Out of 11 crystals of space group P3m1, one with a band gap of 2.73 eV is sought, within 0.07 eV. Each candidate is calculated in turn with HSE06@PBE in GPAW. The structures were relaxed with a different method, PBE, before these calculations. For each candidate, the mean atomic mass is already available:

```
candidate    mean atomic mass (u)
Zn4Cd4SeS7                  63.41
MgZn5O6                     37.27
Ge2SnTeSe2                  91.59
B2SbP                       43.59
Al2InSb3                    89.01
MgZn2Sn3O6                  50.60
Mg3Zn2CdTe6                 90.14
CaLiLaHf3O9                 57.69
Li3LaSeC                    41.79
Y3Al2InN6                   43.30
ZnCd3Se4                    89.81
```

Previous results for crystals of space group P3m1 suggest a link: a higher mean atomic mass mostly comes with a smaller band gap. The choice of candidates follows this.

The search starts with Zn4Cd4SeS7, which gives 2.10 eV. The value lies below the target, so the next candidate needs a lower mean atomic mass. MgZn2Sn3O6, with 50.60 u, gives 2.02 eV. The value for MgZn2Sn3O6 moved the wrong way. The rule of thumb based on the mean atomic mass is only a guide, and the search continues. Since the value is too low, MgZn5O6 is chosen next for its lower mean atomic mass, 37.27 u. It gives 2.70 eV. That matches the target of 2.73 eV, so this is the crystal sought. The search stops here.